**Search over biaxial strain in the (100) plane for a target minimum direct gap of CaCdF4 (P4/mmm)**

The aim was to find the biaxial strain in the (100) plane at which the minimum direct gap of CaCdF4 (P4/mmm) reached 4.36 eV, within 0.01 eV. Each run was a revPBE calculation in FLEUR. The crystal structures had been relaxed with PBE before these calculations. The settings open to the runs were limited to -1.6, -0.8, 0, +0.8 and +1.6 %.

The search began at 0 %, which gave 4.45 eV.

The result lay above the target, and a second point was needed to find the direction. At +1.6 % the value was 4.36 eV.

Since this lay within the tolerance, the search was complete.